**Finding the biaxial strain in the (010) plane that gives BaSrRu2O6 (Amm2) a set mean nearest-neighbour distance**

For BaSrRu2O6 (Amm2), the biaxial strain in the (010) plane that gives a mean nearest-neighbour distance of 2.1401 Å, within 0.0008 Å, is sought with SevenNet-l3i5 calculations in SevenNet. Only the settings -0.5, 0, +0.5 and +1 % are available for runs.

Starting at +1 % gives 2.1503 Å.

Because stretching a crystal usually moves its atoms apart, a value that is too high points to 0 %. That setting gives 2.1396 Å.

This is within tolerance of the target, 2.1401 Å, and the search ends after two runs.